The search covers 15 crystals that contain nitrogen. The goal is a band gap within 0.10 eV of 3.35 eV, computed with r2SCAN+D3(BJ)-ATM in the unnamed plane-wave code for one candidate after another. The crystal structures had been relaxed with r2SCAN before these calculations.

The following table gives the mean atomic mass, already known, for each candidate.

| candidate | structure | mean atomic mass (u) |
|---|---|---|
| Si3Ge2SnN8 | Pm | 33 |
| Ta2Nb3N5 | R-3m | 71 |
| Mg4Si2GeSnN8 | P1 | 29 |
| Ge5SnN8 | Pm | 42 |
| Mg2SiSnN4 | P2_1 | 31 |
| Si2Ge3SnN8 | Pm | 36 |
| Zr2Nb3N5 | R-3m | 53 |
| ZrMo3N4 | P-3m1 | 54 |
| In4As2PN | Cm | 82 |
| Nb3Ru2N5 | R-3m | 55 |
| Si5GeN8 | I-4 | 23 |
| Hf2CN | R3m | 96 |
| WMo3N4 | P2/m | 66 |
| CuAg2C3S3N3 | Cm | 38 |
| SiGe4SnN8 | Pm | 39 |

In earlier results on crystals that contain nitrogen, the band gap was mostly smaller for those with a higher mean atomic mass. This trend guides the choice. The search starts with Si2Ge3SnN8, which yields 2.74 eV. To raise the value, the next choice has a lower mean atomic mass: Mg4Si2GeSnN8, with 29 u, giving 3.32 eV. That matches the target of 3.35 eV, and the search among the crystals stops here.